To find the biaxial strain in the (0001) plane at which InAg (P-3m1) had a volume per atom of 20.81 Å³, within 0.03 Å³, a series of PBEsol calculations was run in the unnamed plane-wave code. Only the settings 0, +1, +2 and +3 % were available for the runs.

The search began at 0 %, which gave 20.55 Å³.

Because stretching a crystal usually gives it more volume, and the value obtained so far was too low, the appropriate next setting was +2 %. It gave 21.05 Å³.

A straight line through the last two runs reached the target at about +1.0 %. The nearest available setting was +1 %, which gave 20.79 Å³.

The search was therefore finished, having reached 20.81 Å³ within the tolerance.